Among 10 crystals with the zinc-blende structure, a crystal with a minimum direct gap of 3.61 eV (tolerance 0.10 eV) was sought. Each candidate was calculated in turn with HSE06 in VASP. Before these calculations, all structures were relaxed with PBE. Known values of the mean atomic mass for the candidates are tabulated below.

| candidate | mean atomic mass (u) |
|---|---|
| ZnO | 40.7 |
| BP | 20.9 |
| TiC | 29.9 |
| TiGe | 60.2 |
| ScN | 29.5 |
| MgS | 28.2 |
| PbTe | 167.4 |
| CdO | 64.2 |
| HfC | 95.3 |
| ZrC | 51.6 |

Previous results for crystals with the zinc-blende structure had shown that a higher mean atomic mass was mostly accompanied by a smaller minimum direct gap, and the next pick was based on this.

1. MgS was calculated first. Its minimum direct gap came out at 4.44 eV.
2. With the result too high, the search moved to a higher mean atomic mass: ZrC (51.6 u), which gave 0.90 eV.
3. By linear estimate, the target corresponded to a mean atomic mass of about 33.7 u. TiC was the closest remaining match at 29.9 u and gave 1.14 eV.
4. To bring the value up, a lower mean atomic mass was needed. ScN, at 29.5 u, was calculated and returned 3.65 eV.

The result met the target of 3.61 eV within the tolerance, so this was the crystal being sought.